## Which of the crystals of space group C2 has the wanted minimum direct gap?

This search goes through 14 crystals of space group C2, calculating one minimum direct gap at a time with PBE in GPAW, until one comes within 0.1 eV of 3.5 eV. Earlier calculations give the formation energy for every candidate, as shown in the following table.

\begin{tabular}{lr}
\hline
candidate & formation energy (eV/atom) \\
\hline
Si3SnS8 & -0.56 \\
HfSiSn2O8 & -2.10 \\
Zn2GeP2Br2 & -0.26 \\
Li2Al2TeSe3 & -0.99 \\
Ge3Sn3N8 & 0.23 \\
ZrTiGe4O12 & -2.11 \\
GePb2O6 & -1.00 \\
BiSbS3 & -0.24 \\
Al7As4P3 & -0.55 \\
Si11C & 0.08 \\
Mg2SiSnAs4 & -0.31 \\
K4Na4SiGe3As8 & -0.34 \\
HfSi3O8 & -2.80 \\
Al2Ag2TeSe3 & -0.54 \\
\hline
\end{tabular}

For crystals of space group C2, a higher formation energy has mostly gone together with a smaller minimum direct gap in earlier results, and this helps us decide which candidate to try. The search starts with Ge3Sn3N8, which gives 0.5 eV. The value lies below the target. We therefore choose a crystal with a lower formation energy, namely HfSiSn2O8 (-2.10 eV/atom), which gives 3.1 eV. The linear estimate from the last two results is a formation energy of about -2.46 eV/atom. The closest remaining candidate is HfSi3O8, with -2.80 eV/atom, and it yields 5.1 eV. From a linear estimate, a formation energy of about -2.24 eV/atom should hit the target. Of the remaining crystals, ZrTiGe4O12 is closest at -2.11 eV/atom, and its result is 3.3 eV. After four runs, the search ends without a match. From the results so far and the rule that guided the search, the crystal we are looking for should have a formation energy between -2.80 eV/atom and -2.11 eV/atom. However, none of the untried candidates falls in that range. The closest result was that of ZrTiGe4O12, at 3.3 eV.